Finding the biaxial strain in the (0001) plane that gives Fe2Si (P-3m1) the wanted maximum zone-centre phonon frequency without LO shift

The question here is which biaxial strain in the (0001) plane gives Fe2Si (P-3m1) a maximum zone-centre phonon frequency without LO shift of 351.2 cm⁻¹, within 0.9 cm⁻¹, and we settled it with SevenNet-l3i5 calculations in SevenNet. The available runs are restricted to -0.5, 0, +0.5 and +1 %, and intermediate settings were not computed.

The search began at +0.5 %, where the value is 341.8 cm⁻¹. That falls short of the target. To learn which way to move, we ran a second calculation at 0 %, with a result of 350.8 cm⁻¹. The target, 351.2 cm⁻¹, is thus reached within the tolerance after two runs, and the search ends.